The aim is to find the biaxial strain in the (0001) plane at which the volume per atom of Na3I2Cl (P-3m1) reaches 29.340 Å³, to within 0.070 Å³. Calculations with PBE+D3 in GPAW are used for this. No settings other than -1.5, 0, +1.5 and +3 % are available for calculation.

First run: 30.270 Å³ at +3 %. +1.5 % is chosen next because the value is too high and stretching a crystal usually gives it more volume. It gives 29.815 Å³. A linear estimate from the last two runs puts the target near −0.1 %. The closest setting available, 0 %, gives 29.338 Å³. That is close enough to 29.340 Å³, and the search finishes here.